Tuning the minimum direct gap of InSe (single layer) by biaxial strain in its plane

Problem: find the biaxial strain in its plane for which the minimum direct gap of InSe (single layer) equals 2.599 eV within a tolerance of 0.040 eV. Calculations use HSE06 in VASP 6.6.1. The geometries used here come from an earlier relaxation with PBE. Consider only -2, -1, 0, +1 and +2 %, since runs at any other setting are not possible here.

The first run, at -1 %, gives 2.413 eV. Too low. To learn which way to move, a second run follows at +1 %, giving 2.034 eV. From the last two runs, a linear estimate gives -2.0 %. The run at the nearest setting, -2 %, yields 2.609 eV. Since this agrees with the target 2.599 eV within the tolerance, the search stops here.

All runs are tabulated below in the order performed.

| strain (%) | minimum direct gap (eV) |
|---|---|
| -1 | 2.413 |
| 1 | 2.034 |
| -2 | 2.609 |